This entry searches 9 crystals that contain ruthenium for a density of states near the Fermi level of 1.088 states/eV per atom, allowing a deviation of 0.030 states/eV per atom. Each candidate is calculated separately with optB86b-vdW in VASP. These calculations start from structures that had been relaxed with PBEsol.

Known in advance for all candidates is the mean atomic mass, as listed here:

| candidate | mean atomic mass (u) |
|---|---|
| SrCaRu2O6 (I-42m) | 42.6 |
| PtRu2 (R32) | 132.4 |
| Sr2ZrRuO6 (I4/m) | 46.4 |
| TiIrRu2 (P4/mmm) | 110.6 |
| RuRe (R-3m) | 143.6 |
| Sc3RuC4 (Immm) | 35.5 |
| Al3Ru2 (I4/mmm) | 56.6 |
| TiAgRu2 (P4/mmm) | 89.5 |
| SrZnRuO4 (I4mm) | 45.4 |

Among crystals that contain ruthenium, a higher mean atomic mass has generally gone together with a higher density of states near the Fermi level in earlier results, and the search makes use of this. Sr2ZrRuO6 is calculated first and gives 0.268 states/eV per atom. The value lies below the target. The search therefore turns to PtRu2, whose mean atomic mass of 132.4 u is higher, and obtains 1.073 states/eV per atom. Since this result is within the tolerance, the crystal in question is the one looked for.